Goal: pick, from 15 crystals of space group R3m, a crystal with a band gap of 0.900 eV within 0.100 eV. The band gap comes from WC runs in FLEUR MaX-R8.1, one candidate at a time. A prior PBEsol relaxation fixes the structures used here. Below, the table shows the mean atomic mass already available for all candidates.

<table>
<tr><th>candidate</th><th>mean atomic mass (u)</th></tr>
<tr><td>Y2ScAlN4</td><td>38.22</td></tr>
<tr><td>GeSe</td><td>75.80</td></tr>
<tr><td>ScAlN2</td><td>24.99</td></tr>
<tr><td>SrAg4BiSb</td><td>121.41</td></tr>
<tr><td>Mn2NiCuSb2</td><td>79.27</td></tr>
<tr><td>GaInAs2</td><td>83.60</td></tr>
<tr><td>NiS</td><td>45.38</td></tr>
<tr><td>InBN2</td><td>38.41</td></tr>
<tr><td>Al5As3P2</td><td>42.16</td></tr>
<tr><td>GaInP2</td><td>61.62</td></tr>
<tr><td>GaInN2</td><td>53.14</td></tr>
<tr><td>GaInSb2</td><td>107.02</td></tr>
<tr><td>ZnHgTeSe</td><td>118.14</td></tr>
<tr><td>Sc2O3</td><td>27.58</td></tr>
<tr><td>NbAu3Te3Se</td><td>143.20</td></tr>
</table>

Earlier results for crystals of space group R3m show that a higher mean atomic mass mostly goes with a smaller band gap. This guides the choice of the next candidate.

We start with GaInAs2, which gives 0.000 eV. The value undershoots, so we select GaInN2, whose mean atomic mass of 53.14 u is lower. This gives 0.176 eV. The result falls short of the target. We move to a lower mean atomic mass and take ScAlN2 (24.99 u), which yields 2.957 eV. The straight line through the two latest results hits the target near a mean atomic mass of 45.81 u. NiS, at 45.38 u, is the nearest remaining choice and returns 0.000 eV. Fitting a straight line to the last two points gives a mean atomic mass of roughly 39.17 u. Of the remaining crystals, InBN2 comes closest at 38.41 u. It yields 0.844 eV. The result lies within the tolerance, so this is the crystal we look for, found after five runs.